## Choosing the pressure that gives H2C7S6 (P-1) its target minimum direct gap

Task: determine the pressure for which the minimum direct gap of H2C7S6 (P-1) equals 0.801 eV to within 0.030 eV, using r2SCAN+D3(BJ)-ATM calculations in the unnamed code. The runs are restricted to 0, 2, 4 and 6 GPa, and no other settings are available.

A first calculation at 0 GPa yields 1.226 eV. The first run, at the outermost setting, gave a value that is too high. With that, the search can only move in one direction. Next comes 4 GPa, with a result of 0.813 eV. This meets the target: at 4 GPa the value is 0.813 eV, against 0.801 eV, after two runs.